The task is to find, among 9 crystals that contain selenium, one with a minimum direct gap of 0.52 eV within 0.07 eV. Candidates are calculated one by one with WC in FLEUR. The geometries used here had been relaxed with PBE. The table lists the known mean atomic mass of every candidate.

```
candidate   structure  mean atomic mass (u)
LaCuSeO        P4/nmm                 74.36
CdSe         wurtzite                 95.69
Zn2TeSe           R3m                 84.33
Rb2SeBr6        Fm-3m                 81.04
FeTeSe         Pmn2_1                 87.47
Cd4Te3Se         P3m1                113.93
Mg3Se2S          Imm2                 43.82
MgZn2SeS2        P3m1                 49.69
Zn5CdSe2S4       P3m1                 60.46
```

For crystals that contain selenium, earlier results link a higher mean atomic mass to a smaller minimum direct gap in most cases. The choice of the next candidate follows this trend.

For the first candidate, Zn5CdSe2S4, the minimum direct gap comes out as 1.13 eV.

Too high, so the search moves to a higher mean atomic mass. The choice is LaCuSeO, with 74.36 u, which gives 1.39 eV.

For LaCuSeO, the result moved the wrong way. The mean atomic mass is therefore not the only guide. To lower the result, a crystal with a higher mean atomic mass is taken: FeTeSe (87.47 u). Its result is 0.54 eV.

This crystal meets the target of 0.52 eV within the tolerance and is the one that was looked for.